# Matching a target Fermi velocity within crystals of space group P3m1

A Fermi velocity of 2.81 ×10⁵ m/s, within 0.20 ×10⁵ m/s, is sought among 10 crystals of space group P3m1. The Fermi velocity of each candidate is obtained separately from an LAK calculation in VASP. Structural relaxation was done separately, with PBE, prior to the calculations reported here.

The mean atomic mass of every candidate is already known and is listed below.

```
candidate  mean atomic mass (u)
YAgTeO                     85.1
Fe2NiCu                    58.5
HfPbSbN                   130.4
TiMoN2                     43.0
TaNbP2                     84.0
ZnHgBiCl                  127.6
TaVN2                      65.0
ZnSiSb2                    84.2
SiGe2Pb                    95.1
GeSnPb2                   151.4
```

For crystals of space group P3m1, earlier calculations indicate that where the mean atomic mass is higher, the Fermi velocity is mostly higher as well. This trend steers the search. The search opens with TaNbP2, for which the result is 1.98 ×10⁵ m/s. Since the result lies below the target, the next candidate should have a higher mean atomic mass. The crystal SiGe2Pb, with 95.1 u, gives 3.99 ×10⁵ m/s. The last two results, taken on a straight line, point to a mean atomic mass of about 88.6 u, so YAgTeO is chosen, whose mean atomic mass of 85.1 u is closest among those left. It gives 2.73 ×10⁵ m/s. The value is close enough to the target of 2.81 ×10⁵ m/s, so the search ends with this crystal.